Calculations with PBE in ABINIT are used to identify, among 8 crystals that contain germanium, a crystal with a minimum direct gap of 1.12 eV, within 0.07 eV. Candidates are taken one at a time.

The following table gives the known mean atomic mass of every candidate.

```
candidate,structure,mean atomic mass (u)
GeSiC2,R3m,31.18
GeSnO4,Cc,42.56
Si3Ge5,P3m1,55.93
Ge5Te3SeS,I4mm,85.70
Ge3N4,P31c,39.13
TiNiGe,half-Heusler,59.73
TiGeO4,P-4m2,30.75
RbGeI3,cubic perovskite,107.76
```

Among crystals that contain germanium, earlier calculations indicate that those with a higher mean atomic mass generally have a smaller minimum direct gap, and the selection was made on this basis.

Starting with GeSiC2, the calculated value is 2.06 eV. The result lies above the target, so TiNiGe, whose mean atomic mass is higher at 59.73 u, is calculated next. It yields 1.36 eV. To lower the result, a candidate with a higher mean atomic mass is selected: Ge5Te3SeS (85.70 u), giving 0.38 eV. The search ended without a result. On the evidence of the computed values and the rule that guided the selection, the sought crystal would have a mean atomic mass between 59.73 u and 85.70 u, but none of the remaining untried candidates falls within that range. The closest value obtained was that of TiNiGe, at 1.36 eV.